# Finding a crystal with a chosen effective electron mass among crystals that contain beryllium

We search 12 crystals that contain beryllium for an effective electron mass of 0.36 mₑ, allowing 0.02 mₑ either way. One candidate at a time, the effective electron mass is calculated with PBE in VASP 6.6.1.

The table below gives the band gap for each candidate, taken from earlier calculations.

```json
[
  {"candidate": "Mg2BeO3", "structure": "Imm2", "band gap (eV)": 4.0},
  {"candidate": "ZnBeCd3Te4Se", "structure": "C222", "band gap (eV)": 0.9},
  {"candidate": "Zn2BeSeS2", "structure": "P3m1", "band gap (eV)": 1.9},
  {"candidate": "BeO", "structure": "wurtzite", "band gap (eV)": 7.4},
  {"candidate": "NaBeAs", "structure": "half-Heusler", "band gap (eV)": 1.6},
  {"candidate": "Mg2BeCd2Te5", "structure": "R3m", "band gap (eV)": 1.3},
  {"candidate": "BeSO4", "structure": "F-43m", "band gap (eV)": 6.1},
  {"candidate": "ZnBe3TeSe2S", "structure": "Cm", "band gap (eV)": 1.7},
  {"candidate": "Zn5BeO6", "structure": "P31m", "band gap (eV)": 1.2},
  {"candidate": "Zn3Be2Te3Se2", "structure": "R3m", "band gap (eV)": 0.8},
  {"candidate": "Be3Cd5Te8", "structure": "Cm", "band gap (eV)": 1.1},
  {"candidate": "BeAlGaO4", "structure": "P2_1/m", "band gap (eV)": 3.4}
]
```

For crystals that contain beryllium, earlier results point to a simple trend: the band gap and the effective electron mass tend to rise together, so a larger band gap mostly means a larger effective electron mass. That trend guides our choice.

Starting with Mg2BeCd2Te5, we find an effective electron mass of 0.13 mₑ. The result is below the target. We therefore move to a larger band gap and try Mg2BeO3 (4.0 eV), which gives 0.37 mₑ. This is the crystal we were looking for.